**Adjustment of share of Ga replaced by Sn to obtain a given maximum gap near the Fermi level in Ga2O3 (C2/m)**

For Ga2O3 (C2/m), the share of Ga replaced by Sn is sought at which the maximum gap near the Fermi level equals 1.428 eV, with a tolerance of 0.060 eV. The values are obtained from calculations with PBEsol in VASP. For this purpose, computations are limited to the values 0, 8.33, 12.5 and 25 %.

The first run, at 25 %, gives 0.581 eV. Because the initial run employed an extreme setting and its result fell short of the target, the search can continue in one direction only. The setting 8.33 % is taken next and yields 1.573 eV. A linear estimate based on the last two results places the target near 10.8 %. The run is therefore made at 12.5 %, the closest available setting, and yields 1.297 eV. No available setting reproduces the target of 1.428 eV within the tolerance. It lies between the results for the neighbouring settings 8.33 % and 12.5 %, of which 12.5 % comes closer, giving 1.297 eV. A straight line through the two results reaches the target at approximately 10.5 %.